### Finding the strain along [100] under uniaxial stress that gives SiO2 (rutile) a chosen isotopically pure lattice thermal conductivity at 300 K

At which strain along [100] under uniaxial stress does the isotopically pure lattice thermal conductivity at 300 K of SiO2 (rutile) reach 90.02 W/(m K), within 0.60 W/(m K)? This section answers the question with r2SCAN calculations in VASP. Calculations are available at -3, -2, -1 and 0 % and at no other settings.

The search begins with a run at -3 %, which gives 102.30 W/(m K). The first run used a setting at one end of the range, and its value came out too high. Only settings on one side remain, so the next run uses -1 %. It gives 95.03 W/(m K). A straight line through the last two runs reaches the target at about +0.4 %. The nearest available setting is 0 %, which gives 90.42 W/(m K). Since this is close enough to 90.02 W/(m K), the search is complete.